## In search of the right biaxial strain in the (001) plane: the minimum direct gap of LiSbO2 (Pmma)

Calculations with PBE, performed in Quantum ESPRESSO, are used to locate the biaxial strain in the (001) plane at which LiSbO2 (Pmma) has a minimum direct gap of 1.930 eV, within 0.010 eV. Calculations are available only at the following settings: 0, +1, +2 and +3 %.

The search begins at 0 %, where the result is 2.161 eV. Since the first run already used an extreme setting and its result came out too high, there was no choice about the direction of the next step. That step was +2 %, with a result of 2.014 eV.

The two latest results, joined by a straight line, suggest about +3.1 %. At +3 %, the closest available value, the calculation gives 1.923 eV. The result falls within the tolerance, which concludes the search.